Calculations with r2SCAN in VASP 6.6.1 are used to find a pressure for TiRu (CsCl type). At that setting, the mean nearest-neighbour distance should equal 2.6456 Å within 0.0020 Å. Runs are possible at 0, 2.5, 5, 7.5 and 10 GPa, and at no other setting.

The search starts at 0 GPa, which gives 2.6585 Å. So far the result is too high. It is known that pressure usually brings the atoms closer together. The search therefore moves to 2.5 GPa. The value there is 2.6491 Å. The step was in the right direction but too small. The next setting is 5 GPa. There the value is 2.6402 Å. No available setting meets the target. The results for 2.5 GPa and 5 GPa enclose 2.6456 Å, yet both fall outside the tolerance. Of these, 2.5 GPa comes nearest, with 2.6491 Å. Linear interpolation places the target at about 3.5 GPa.

All runs are collected in the following table. They appear in the order of calculation.

```json
[
  {"pressure (GPa)": 0, "mean nearest-neighbour distance (Å)": 2.6585},
  {"pressure (GPa)": 2.5, "mean nearest-neighbour distance (Å)": 2.6491},
  {"pressure (GPa)": 5, "mean nearest-neighbour distance (Å)": 2.6402}
]
```